# Finding the pressure at which TiWO4 (Cmmm) reaches a target volume per atom

The question here is at which pressure the volume per atom of TiWO4 (Cmmm) reaches 10.676 Å³, within 0.020 Å³. Calculations with optB88-vdW in CP2K are used to answer it. Within this work, runs are possible at 0, 2, 4, 6 and 8 GPa and at no other settings.

Starting at 2 GPa, the calculation gives 10.872 Å³.

It is known that pressure lowers the volume per atom. With the present value too high, the next run therefore uses 6 GPa, which yields 10.706 Å³.

Still short of the target after a step in the right direction, the search goes on to 8 GPa. The result is 10.628 Å³.

The search ends without a match. Between 6 GPa and 8 GPa, which are neighbours among the available settings, the result passes the target of 10.676 Å³, yet both values stay outside the tolerance. Of the two, 6 GPa comes closest, at 10.706 Å³, and linear interpolation places the target near 6.8 GPa.

For reference, every run discussed in this section is collected in the following table in chronological order.

```json
[
  {"pressure (GPa)": 2, "volume per atom (Å³)": 10.872},
  {"pressure (GPa)": 6, "volume per atom (Å³)": 10.706},
  {"pressure (GPa)": 8, "volume per atom (Å³)": 10.628}
]
```